We need the biaxial strain in the (0001) plane that brings the volume per atom of Ti (hcp) to 16.260 Å³, within 0.020 Å³. Runs are made with vdW-DF-C09 in SIESTA. The run grid is fixed at -2.4, -1.6, -0.8 and 0 %. Points between these settings cannot be run.

Run 1 at 0 % gives 16.753 Å³. Current result: too high. From physics, stretching a crystal usually gives it more volume. So the search moves to -0.8 %. Result: 16.596 Å³.

By a straight line through the last two results, the target lies at about -2.51 %. Closest setting: -2.4 %. It gives 16.274 Å³. That meets the target of 16.260 Å³ within the tolerance. No further runs are needed.